Finding a wanted surface energy among films that contain molybdenum

Question: which of 12 films that contain molybdenum has a surface energy of 2.029 J/m², within 0.060 J/m²? The surface energy is calculated with PBEsol in VASP 6.6.1, one candidate at a time. Earlier calculations give the mean nearest-neighbour distance of each candidate:

```
candidate       crystal structure    film  mean nearest-neighbour distance (Å)
Nb2WMo2(0001)                R-3m   9.2 Å                                 2.62
W3Mo2(110)                   C2/m  12.6 Å                                 2.63
RuMo(11-20)               WC type   8.2 Å                                 2.57
RuMoN2(11-20)            P6_3/mmc   7.1 Å                                 2.04
LiMoO2(11-20)                R-3m   8.3 Å                                 2.01
TaMoN2(10-10)               P-3m1   5.0 Å                                 2.11
AgMo(010)                  P2_1/m  12.3 Å                                 2.54
Ti2Mo2CN(100)               I-4m2   6.3 Å                                 2.00
Ni3Mo(100)                   Pmmn   4.2 Å                                 2.40
VCo2MoSi2(100)             Pmn2_1   7.1 Å                                 2.31
WMo4(010)                    Fmmm   6.7 Å                                 2.65
W3Mo(010)                  P2_1/m   6.7 Å                                 2.67
```

Among films that contain molybdenum, those whose mean nearest-neighbour distance is larger have mostly shown a higher surface energy in earlier results. The search uses this as a guide.

The search starts with Nb2WMo2(0001), which gives 3.503 J/m². This is too high. The next candidate should have a smaller mean nearest-neighbour distance. LiMoO2(11-20), at 2.01 Å, gives 1.817 J/m². Linear estimate: a mean nearest-neighbour distance of about 2.09 Å. Nearest remaining candidate TaMoN2(10-10) (2.11 Å), result 2.181 J/m². A straight line through the two latest results reaches the target at a mean nearest-neighbour distance of about 2.07 Å. Next is RuMoN2(11-20), the closest left at 2.04 Å, giving 2.027 J/m². With this result the search has found its crystal, after four runs.